The question considered here is which of 15 crystals that contain nitrogen has a minimum direct gap of 3.37 eV, within 0.20 eV. The minimum direct gap is calculated for one candidate at a time with LDA in ABINIT. Structural relaxation preceded these calculations and was carried out with PBE.

The mean atomic mass is already known for each candidate and is listed below:

```json
[
  {"candidate": "AlN", "structure": "P6_3/mmc", "mean atomic mass (u)": 20.5},
  {"candidate": "SiGeN2O", "structure": "Cm", "mean atomic mass (u)": 28.9},
  {"candidate": "ScInN2", "structure": "P4/mmm", "mean atomic mass (u)": 46.9},
  {"candidate": "AlBN2", "structure": "P3m1", "mean atomic mass (u)": 16.5},
  {"candidate": "GaN", "structure": "wurtzite", "mean atomic mass (u)": 41.9},
  {"candidate": "YIn2N3", "structure": "Immm", "mean atomic mass (u)": 60.1},
  {"candidate": "MgZn2N2", "structure": "P-3m1", "mean atomic mass (u)": 36.6},
  {"candidate": "YSc2InN4", "structure": "I-4m2", "mean atomic mass (u)": 43.7},
  {"candidate": "LiPN2", "structure": "I-42d", "mean atomic mass (u)": 16.5},
  {"candidate": "BN", "structure": "wurtzite", "mean atomic mass (u)": 12.4},
  {"candidate": "Al3Ga2BN6", "structure": "P3m1", "mean atomic mass (u)": 26.3},
  {"candidate": "YScInN3", "structure": "I4mm", "mean atomic mass (u)": 48.5},
  {"candidate": "GaAlN2", "structure": "P3m1", "mean atomic mass (u)": 31.2},
  {"candidate": "YScGaN3", "structure": "P3m1", "mean atomic mass (u)": 40.9},
  {"candidate": "GaN", "structure": "zinc blende", "mean atomic mass (u)": 41.9}
]
```

Among crystals that contain nitrogen, a higher mean atomic mass has generally gone together with a smaller minimum direct gap in earlier results, and the search makes use of this. For YSc2InN4, the first candidate, the calculation yields 0.70 eV. As the result falls short of the target, the next candidate should have a lower mean atomic mass. Al3Ga2BN6, with 26.3 u, gives 2.84 eV. A straight line through the preceding two results points to a mean atomic mass of about 22.0 u. The candidate nearest this value is AlN (20.5 u), for which 3.30 eV is obtained. Since this result is within the tolerance, the crystal in question is the one looked for.